We determine, with PBEsol calculations in Quantum ESPRESSO 7.5, the thickness of a film with (11-20) faces that brings the surface energy of Al2CO (R3m) to 1.445 J/m² within 0.008 J/m². The available settings are limited to 4.8, 6.5, 8.1 and 9.7 Å.

We start at 8.1 Å, which gives 1.465 J/m².
Being above the target, this result alone does not show which way to move. A run at 4.8 Å gives 1.611 J/m².
The last step went in the wrong direction, so the next run is at 9.7 Å, on the other side. It gives 1.443 J/m².
This meets the target of 1.445 J/m² within the tolerance, and no further runs are needed.

All runs from this section are summarized below in chronological order.

| thickness (Å) | surface energy (J/m²) |
|---|---|
| 8.1 | 1.465 |
| 4.8 | 1.611 |
| 9.7 | 1.443 |